Wanted is the pressure at which the volume per atom of BaSc2SnO6 (R32) comes to 12.299 Å³, give or take 0.060 Å³. The answer comes from calculations with rigid-ion Morse in LAMMPS 22 Jul 2025. The available settings are limited to 0, 4, 8, 12 and 16 GPa.

A first calculation at 0 GPa yields 13.232 Å³.

So far the value is too high. It is known that pressure lowers the volume per atom. This points to 4 GPa as the next setting. The result is 12.878 Å³.

Joined by a straight line, the last two runs reach the target at about 10.5 GPa. So the next run is at 12 GPa, the nearest setting available. It gives 12.327 Å³.

This is within the tolerance of the target. The search ends with three runs in total.